# Crystals of space group R-3m that contain oxygen: a search by Young's modulus

The candidates are 11 crystals of space group R-3m that contain oxygen. The goal is a Young's modulus of 204.32 GPa, within 6.00 GPa. We calculate the Young's modulus of one candidate after another, with MACE-MPA-0 in MACE 0.3.16.

We already have the formation energy of each candidate from earlier calculations. They are listed below.

| candidate | formation energy (eV/atom) |
|---|---|
| HfNbO4 | -3.045 |
| ZnPtO2 | -0.943 |
| Zr2CO | -1.845 |
| KGaO2 | -1.816 |
| ScAl3Cd2O8 | -2.651 |
| MgCd4O5 | -1.459 |
| Mg4SnO5 | -2.391 |
| LuSiO | -2.308 |
| LiPO2 | -1.131 |
| InAuO2 | -1.113 |
| Sc4CuAg3O8 | -2.418 |

The rule for crystals of space group R-3m that contain oxygen is simple. A higher formation energy mostly comes with a lower Young's modulus. So formation energy guides the search.

1. First candidate: MgCd4O5. Result: 129.45 GPa.
2. Below the target. The next candidate, LuSiO, has a lower formation energy of -2.308 eV/atom. It gives 200.31 GPa.

This crystal matches the target. The search ends.